We want to find the biaxial strain in the (001) plane at which Mg3ZnO4 (C2/m) has a mean nearest-neighbour distance of 2.1242 Å, within 0.0008 Å. The runs are done with PET-OMat-S, using UPET 0.3.1. It is worth stating the constraint explicitly: the only settings available for runs are 0, +0.5, +1 and +1.5 %.

A first run at 0 % yields 2.1288 Å.

With the first run at one end of the range and its value too high, there is only one direction left to search. +0.5 % comes next and yields 2.1237 Å.

This result is within the tolerance, so the search is finished.

If we interpolate between the runs, the value of exactly 2.1242 Å falls near +0.451 %.